Selection by elastic constant C33 from crystals that contain zinc

This entry searches 10 crystals that contain zinc for an elastic constant C33 of 160 GPa within 5 GPa, calculating one candidate at a time by MACE-MPA-0 in MACE 0.3.16. Earlier calculations give the following values of mean nearest-neighbour distance for the candidates.

```
candidate          mean nearest-neighbour distance (Å)
Zn5CdO6 (P3m1)                                    2.02
CaZnCdS3 (P3m1)                                   2.50
Sc2ZnGeO6 (P-6m2)                                 1.95
ZnCuSi2O6 (R3)                                    1.83
ZrTaZnPd (P4mm)                                   2.81
Zn6CdO7 (R3m)                                     2.01
Zn3SnO4 (P3m1)                                    2.04
ZnRuAs2 (R3m)                                     2.40
ZnS (wurtzite)                                    2.36
Zn6CdTe5Se2 (R3m)                                 2.62
```

The choice is guided by a trend seen earlier for crystals that contain zinc. Where the mean nearest-neighbour distance is larger, the elastic constant C33 is mostly lower.

For Zn5CdO6, the first candidate, the result is 197 GPa. That is too high, so I turn to a crystal with a larger mean nearest-neighbour distance: ZnS, whose mean nearest-neighbour distance is 2.36 Å. It gives 130 GPa. The result stays under the target, so the next candidate should have a smaller mean nearest-neighbour distance. For Zn3SnO4, with 2.04 Å, I get 152 GPa. The search ends without a match. From the results so far and the rule that guided the search, the wanted crystal should have a mean nearest-neighbour distance between 2.02 Å and 2.04 Å, but none of the untried candidates falls in that range. The closest result was that of Zn3SnO4, at 152 GPa.